**Which biaxial strain in the (0001) plane gives HfS2 (CdI2 type) the wanted maximum zone-centre phonon frequency without LO shift**

The question is at which biaxial strain in the (0001) plane the maximum zone-centre phonon frequency without LO shift of HfS2 (CdI2 type) reaches 345.02 cm⁻¹, within 2.00 cm⁻¹. I answered it with PBE+D3(BJ) calculations in VASP 6.6.1. Settings other than -3, -1.5, 0, +1.5 and +3 % cannot be run.

Starting at 0 % gives 333.29 cm⁻¹.

Since the result is too low and a single run shows no direction, I ran +3 % next. It gives 316.62 cm⁻¹.

From a straight line through the last two points, the target falls at about −2.1 %. At −1.5 %, the nearest setting, the result is 341.63 cm⁻¹.

Right direction, too short a step. Going further, to −3 %, gives 349.53 cm⁻¹.

Between the neighbouring settings −3 % and −1.5 %, the result crosses 345.02 cm⁻¹, but neither one is within the tolerance. So no available setting meets the target. The closest result is 341.63 cm⁻¹, from −1.5 %. Linear interpolation puts 345.02 cm⁻¹ at about −2.1 %.